Using SIESTA with revPBE, we search for the biaxial strain in the (110) plane that brings the volume per atom of ScAl3 (Cu3Au type) to 16.425 Å³ within 0.060 Å³. Only the settings -4.5, -3, -1.5 and 0 % are admissible for the calculations.

The search begins at 0 %, with a result of 17.550 Å³. −1.5 % is chosen next because the value is too high and stretching a crystal usually gives it more volume. This run gives 17.150 Å³.

A straight line through the last two runs reaches the target at about −4.2 %. The nearest available setting, −4.5 %, gives 16.442 Å³. The search is complete after three runs, since this value matches the target within the tolerance.